Which crystal has an effective electron mass of 0.61 mₑ, within 0.05 mₑ? There are 13 crystals that contain oxygen to choose from. We calculate the effective electron mass for one at a time, with PBE in VASP.

Each candidate's band gap is known from earlier calculations and is shown in the table.

| candidate | band gap (eV) |
|---|---|
| ScBO3 (R-3c) | 4.135 |
| ZrHfCd2O6 (R3) | 2.340 |
| LuScAlInO6 (R3) | 3.671 |
| La2AlBiO6 (P-6m2) | 2.355 |
| Sr2ZrPbO6 (C2/m) | 1.995 |
| Na2MgC2O6 (R-3) | 4.434 |
| AgBiO2 (C2/c) | 1.157 |
| Mg2Ti3O8 (P6_3mc) | 2.701 |
| ZrSn2Pb3O9 (Pmm2) | 1.516 |
| CsLiTeO4 (I-4) | 2.851 |
| La2YAlO6 (P-6m2) | 3.446 |
| MgBe3O4 (Cm) | 5.486 |
| ZrHf2GeO8 (P2) | 3.672 |

For crystals that contain oxygen, earlier results link the two properties: a larger band gap mostly comes with a larger effective electron mass. This tells us which candidate to try.

Start with ZrHf2GeO8. Its effective electron mass is 1.04 mₑ. Too high. We move to a smaller band gap and choose Mg2Ti3O8 (2.701 eV). This gives 2.27 mₑ. The value for Mg2Ti3O8 went away from the target. The band gap is clearly not the only factor. The search continues. We are too high. A crystal with a smaller band gap should help. AgBiO2 has 1.157 eV and gives 0.47 mₑ. By a linear estimate, the target needs a band gap of about 1.277 eV. The nearest crystal left is ZrSn2Pb3O9, with 1.516 eV. Its value is 0.38 mₑ. For ZrSn2Pb3O9 the value moved the wrong way. The rule of thumb fails here. The band gap alone does not decide the result. We continue. We are too low. A crystal with a larger band gap should help. Sr2ZrPbO6 has 1.995 eV and gives 0.38 mₑ. The value falls short of the target. Next is La2AlBiO6, with a larger band gap, namely 2.355 eV. The calculation gives 0.59 mₑ. This is the crystal sought. We found it after six runs.